## Locating the pressure at which Sn3As4 (P-43m) attains a target maximum zone-centre phonon frequency without LO shift

Calculations with r2SCAN, performed in VASP, are used to determine the pressure at which the maximum zone-centre phonon frequency without LO shift of Sn3As4 (P-43m) equals 228.45 cm⁻¹ to within 0.60 cm⁻¹. Calculations are available only at the following settings: 0, 1, 2 and 3 GPa.

The initial setting is 0 GPa. This gives 223.97 cm⁻¹. The initial calculation was made at an extreme setting and produced a value below the target. This leaves only settings on one side, and the search proceeds to 1 GPa, for which the result is 228.22 cm⁻¹. The target of 228.45 cm⁻¹ is thereby met within the tolerance, and the search stops here.